At which biaxial strain in the (001) plane does the volume per atom of Li2AlGaO4 (Pc) come to 10.73 Å³, within 0.02 Å³? Calculations with PBEsol in VASP answer this. Results are available for 0, +1, +2 and +3 %, and nowhere in between.

First, at 0 %: 10.45 Å³. It is known that stretching a crystal usually gives it more volume. With the current value too low, the next setting is +1 %, and it gives 10.59 Å³.

Drawing a straight line through the last two results puts the target near +2.0 %. The closest setting on offer, +2 %, gives 10.73 Å³. That result is close enough to 10.73 Å³, and the search stops after three runs.

Each run mentioned so far is given below, in order of execution.

| strain (%) | volume per atom (Å³) |
|---|---|
| 0 | 10.45 |
| 1 | 10.59 |
| 2 | 10.73 |